Target in-plane stress of In2Se2S (P-3m1) and the biaxial strain in the (0001) plane that yields it

We search for the biaxial strain in the (0001) plane at which the in-plane stress of In2Se2S (P-3m1) reaches 2.512 GPa within 0.300 GPa, using r2SCAN+D3(BJ) calculations in VASP 6.6.1. The available settings are limited to -2, -1, +1 and +2 %.

The first run, at +1 %, gives 1.237 GPa.

We know that more stretching needs more tensile stress. As the present value is too low, the search continues with +2 % and obtains 2.413 GPa. This value is within the tolerance, which ends the search.